**Screening crystals that contain caesium for a target minimum direct gap**

Which of 9 crystals that contain caesium has a minimum direct gap of 5.805 eV, within 0.200 eV? To find out, we calculate the minimum direct gap for one candidate after another with PBEsol in the unnamed code.

The table below collects the formation energy for every candidate, taken from earlier calculations.

```
candidate     structure  formation energy (eV/atom)
Cs5RbCl6          P-3m1                     −2.0195
Cs2CuAgO2          C2/m                     −0.8740
Cs2Pb2Br3Cl3      P-4m2                     −1.4723
Cs4TiGeCl12        R-3m                     −1.7244
Cs5RbBr6          P-3m1                     −1.8960
Cs5RbF6           P-3m1                     −2.6616
CsSb4F13            I-4                     −2.4117
Cs3AlF6           Fm-3m                     −3.1604
CsCaBr3        P6_3/mmc                     −2.1068
```

Among crystals that contain caesium, a higher formation energy has mostly gone together with a smaller minimum direct gap in earlier results. We use this to choose the next candidate.

1. A first calculation for CsSb4F13 gives a minimum direct gap of 4.768 eV.
2. Below target. The next choice is Cs5RbF6, with a lower formation energy of −2.6616 eV/atom. Its result is 5.735 eV.

This crystal meets the tolerance, and the search closes after two runs.